**Screening films with (11-20) faces for a target ionisation energy**

This search covers 13 films with (11-20) faces. The target ionisation energy is 11.42 eV, within 0.10 eV. Candidates are calculated one after the other with HSE06@PBE in GPAW 26.7.0. These calculations start from structures relaxed with another method, r2SCAN.

Known values of band gap from earlier calculations are given in the table for each candidate.

```
candidate          crystal structure             film  band gap (eV)
BaNa2S2(11-20)                 P-3m1            9.1 Å           3.36
NaTaN2(11-20)                   R-3m            7.8 Å           2.09
KAsF6(11-20)                     R-3            7.4 Å           8.12
Ge2SnTe2Se(11-20)               P3m1            8.4 Å           1.14
NaLaO2(11-20)                   R-3m            5.4 Å           3.11
ZnS(11-20)                  wurtzite            5.8 Å           3.92
Ca3SeS2(11-20)                 P-6m2           10.0 Å           2.96
InAlSb2(11-20)                   R3m            4.5 Å           1.79
MgCdS2(11-20)                    R3m            6.1 Å           3.36
MgHgSe2(11-20)                   R3m            6.4 Å           2.23
GaInO3(11-20)                    R3c            7.9 Å           2.83
MgSe(11-20)                 wurtzite            4.2 Å           4.04
SiSn(11-20)                 wurtzite  8.5 Å, H-capped           2.07
```

For films with (11-20) faces, earlier results link band gap and ionisation energy. A larger band gap mostly comes with a higher ionisation energy. The choice below follows this. Start with MgCdS2(11-20). The run gives 6.76 eV. Too low. So the next candidate has a larger band gap. This is MgSe(11-20), at 4.04 eV. Result: 7.03 eV. The result is too low. Next is a crystal with a larger band gap: KAsF6(11-20), with 8.12 eV. It gives 11.44 eV. This crystal meets the target. The search is complete.